The task was to identify which of 12 crystals that contain tin has a maximum zone-centre phonon frequency without LO shift of 469.94 cm⁻¹ within 30.00 cm⁻¹. The maximum zone-centre phonon frequency without LO shift was computed successively for individual candidates with PBEsol in the unnamed code.

As a starting point, the table below lists the bulk modulus of each candidate as obtained in earlier calculations.

```json
[
  {"candidate": "Cd2SiSnP4", "structure": "I-4", "bulk modulus (GPa)": 73},
  {"candidate": "Nb8Sn", "structure": "I4/mmm", "bulk modulus (GPa)": 172},
  {"candidate": "SnSiO4", "structure": "F-43m", "bulk modulus (GPa)": 110},
  {"candidate": "Si4SnC5", "structure": "P3m1", "bulk modulus (GPa)": 198},
  {"candidate": "Sn3Sb", "structure": "I-42d", "bulk modulus (GPa)": 57},
  {"candidate": "RhSn2", "structure": "fluorite", "bulk modulus (GPa)": 115},
  {"candidate": "AuSn", "structure": "NiAs type", "bulk modulus (GPa)": 90},
  {"candidate": "Si3Ge2SnN8", "structure": "Cc", "bulk modulus (GPa)": 184},
  {"candidate": "PdSn2", "structure": "fluorite", "bulk modulus (GPa)": 93},
  {"candidate": "SiGe2Sn3", "structure": "P3m1", "bulk modulus (GPa)": 56},
  {"candidate": "Sn3Bi", "structure": "I-42d", "bulk modulus (GPa)": 55},
  {"candidate": "Cu2ZnSnS4", "structure": "I-42m", "bulk modulus (GPa)": 80}
]
```

Among crystals that contain tin, a higher bulk modulus has mostly been found together with a higher maximum zone-centre phonon frequency without LO shift in earlier results, and the selection of candidates was guided accordingly.

We began with SnSiO4, for which the maximum zone-centre phonon frequency without LO shift is 1080.01 cm⁻¹. Since the result is too high, Sn3Bi, whose bulk modulus is lower at 55 GPa, was calculated next, giving 128.45 cm⁻¹. A straight line through the two most recent results meets the target at a bulk modulus near 75 GPa. The nearest remaining candidate, Cd2SiSnP4 with 73 GPa, gives 452.73 cm⁻¹. As this value matches the target within the tolerance, the search ends with this crystal, after three runs in total.